We want to find the strain along [110] under uniaxial stress at which B2AsN (P-4m2) has a mean nearest-neighbour distance of 1.7794 Å, to within 0.0010 Å. The calculations use PBEsol in VASP. In this set of calculations, runs are possible at -3, -1.5, 0, +1.5 and +3 % and nowhere in between.

At 0 %, the first result is 1.7725 Å. So far the result is too low. We know that stretching a crystal usually moves its atoms apart. That points us to +3 %, and this run gives 1.7854 Å. Drawing a straight line through the last two results, we expect the target at about +1.6 %. At +1.5 %, the nearest setting we can use, the result is 1.7787 Å. That is within the tolerance, so the search ends here after three runs.